## A search for a given maximum gap near the Fermi level among tantalum-doped crystals that contain oxygen

We search 13 tantalum-doped crystals that contain oxygen for a maximum gap near the Fermi level of 3.1 eV, within 0.1 eV, using PBEsol calculations in Quantum ESPRESSO, one candidate after another.

Earlier calculations give the change in volume per atom of each candidate, listed in the table below.

```
candidate,crystal structure,defect,change in volume (%)
WO3,P4/nmm,"Ta-doped, −1% biaxial strain in the (001) plane, cell of 32 atoms",0.254
HfSnO4,Cmmm,"Ta-doped, −0.8% biaxial strain in the (010) plane, cell of 24 atoms",-0.228
ZrHf2TiO8,P-42m,"Ta-doped, cell of 24 atoms",-0.653
HfO2,P4_2/nmc,"Ta-doped, −2% biaxial strain in the (001) plane, cell of 24 atoms",-0.486
Hf3TiO8,P-43m,"Ta-doped, cell of 48 atoms",0.416
WMoO6,P4mm,"Ta-doped, cell of 32 atoms",0.870
Zr3HfO8,I-42m,"Ta-doped, cell of 24 atoms",-0.540
LiNbO3,R3c,"Ta-doped, cell of 40 atoms",-0.009
MgMoO4,P2/c,"Ta-doped, cell of 24 atoms",1.354
TiSnPb2O6,P4mm,"Ta-doped, cell of 40 atoms",0.372
Li2ZrMoO6,R3,"Ta-doped, cell of 40 atoms",0.494
NbPO5,P4/nmm,"Ta-doped, cell of 28 atoms",-0.492
HfWO5,Cc,"Ta-doped, cell of 28 atoms",0.215
```

Among tantalum-doped crystals that contain oxygen, earlier results show that a larger change in volume per atom mostly goes with a smaller maximum gap near the Fermi level. We use this to choose the next candidate.

1. First, Ta-doped Hf3TiO8 is calculated, giving 3.6 eV.
2. Since the result is too high, we pick a crystal with a larger change in volume per atom, namely Ta-doped WMoO6 (0.870 %), and get 0.5 eV.
3. From a linear estimate based on the last two results, the target lies near a change in volume per atom of 0.489 %. We take Ta-doped Li2ZrMoO6 (0.494 %) and get 3.1 eV.

Since the result lies within the tolerance, the search is over and this crystal is the one sought.